# Which of the crystals of space group R-3m that contain palladium has the wanted maximum zone-centre phonon frequency without LO shift

Question: which of 11 crystals of space group R-3m that contain palladium has a maximum zone-centre phonon frequency without LO shift of 229.00 cm⁻¹, within 10.00 cm⁻¹? We calculate the maximum zone-centre phonon frequency without LO shift one candidate at a time, using MACE-MPA-0 in MACE 0.3.16. The mean nearest-neighbour distance of every candidate is already known from earlier calculations. Here they are.

| candidate | mean nearest-neighbour distance (Å) |
|---|---|
| Fe4Pd | 2.477 |
| Ni4Pd | 2.491 |
| FePd | 2.691 |
| Hf2Al3Pd | 2.732 |
| Ni3Pd2 | 2.559 |
| CaPd4O8 | 2.100 |
| Al2Au3Pd3 | 2.662 |
| AgAuPdBi | 2.939 |
| MgPd4O8 | 2.073 |
| SrPd4O8 | 2.116 |
| CsPd2O3 | 2.199 |

Among crystals of space group R-3m that contain palladium, a larger mean nearest-neighbour distance mostly goes with a lower maximum zone-centre phonon frequency without LO shift. This comes from earlier results. It helps us pick the next candidate.

We start with Ni3Pd2. The result is 266.12 cm⁻¹.

Since the value is too high, we look for a larger mean nearest-neighbour distance. FePd has 2.691 Å. It gives 224.77 cm⁻¹.

This crystal meets the target of 229.00 cm⁻¹ within the tolerance. We stop here, after two runs.